Here I determine, with PBEsol calculations in VASP, the biaxial strain in the (001) plane at which Zn2Cd2Te2SeS (Amm2) has a density of 5.587 g/cm³ within 0.007 g/cm³. Runs were possible only at -2.4, -1.6, -0.8 and 0 %, so the answer is limited to these settings.

At 0 %, the first result is 5.533 g/cm³.

The value so far is too low. Since stretching a crystal usually lowers its density, I moved to −1.6 %, which gave 5.601 g/cm³.

The runs at −1.6 % and 0 % lie on either side of the target, so I go to −0.8 % between them and obtain 5.566 g/cm³.

No setting meets the tolerance. The target of 5.587 g/cm³ lies between the results for −1.6 % and −0.8 %, which are neighbours, but neither is close enough. The closest is −1.6 % with 5.601 g/cm³, and a straight line between the two results reaches the target at about −1.28 %.